# Searching crystals of space group R-3c for a target band gap

We look among 10 crystals of space group R-3c for a band gap of 2.55 eV, within 0.20 eV. The band gap is computed for a single candidate at a time, using WC in SIESTA.

Earlier calculations give the volume per atom of each candidate. The table lists them.

```
candidate	volume per atom (Å³)
CuAg2Sn3	21.431
AlBiO3	10.837
Al2O3	8.628
ScGaO3	11.506
ScBiO3	13.041
Rh2O3	10.534
SrTiO3	11.852
ScInO3	12.271
ScAlO3	9.469
CuBiO3	13.275
```

Among crystals of space group R-3c, a larger volume per atom mostly goes with a smaller band gap, according to earlier results. The search uses this to pick the next candidate.

For CuAg2Sn3, the first candidate, the band gap is 0.00 eV. The result is below the target. We turn to a crystal with a smaller volume per atom: CuBiO3, at 13.275 Å³. Its result is 0.00 eV. That falls short. Next is Al2O3, whose volume per atom is smaller at 8.628 Å³. The calculation yields 5.93 eV. A straight line through the last two results puts the target at a volume per atom of about 11.277 Å³. Of the crystals left, ScGaO3 comes closest, at 11.506 Å³. It gives 2.97 eV. Fitting a straight line to the last two results gives a volume per atom of about 11.914 Å³. So SrTiO3 is next, at 11.852 Å³. Its result is 1.92 eV. So the search comes up empty. The wanted volume per atom should sit between 11.506 Å³ and 11.852 Å³. That follows from the results so far and from the rule that guided the search. But none of the remaining candidates lies in that range. The closest was ScGaO3, with 2.97 eV.